I sought, among 11 crystals of four elements, a crystal with an effective hole mass of 0.9 mₑ within 0.1 mₑ. The effective hole mass was computed with PBE in CP2K 2026.2, one candidate at a time. The geometries come from an earlier relaxation with PBEsol. The table below gives the band gap for each candidate, as obtained in earlier calculations.

```
candidate           band gap (eV)
CaSnPbCl6 (P312)             2.96
YSc3B2N6 (Cm)                2.09
TiSi4GeN8 (Pm)               2.05
Li4ScNbN4 (P2/m)             0.96
Al3GaSbAs3 (Ima2)            0.53
TiZnCu2S4 (Pmn2_1)           0.87
Ti2SnPbO6 (Fm-3m)            1.20
SrY2B2O7 (R32)               3.98
SiGeSn2O8 (Cmm2)             1.32
AlGaInAs3 (Cm)               0.55
Ba2ZrHfO6 (Fm-3m)            3.34
```

For crystals of four elements, previous results indicate that the effective hole mass is mostly larger when the band gap is larger. This tells me which candidate to take next.

The search starts with Ba2ZrHfO6. Its effective hole mass is 1.1 mₑ.

Since the value exceeds the target, the next candidate should have a smaller band gap. I chose CaSnPbCl6 (2.96 eV) and obtained 0.9 mₑ.

With this, I have found the crystal sought. The search took two runs.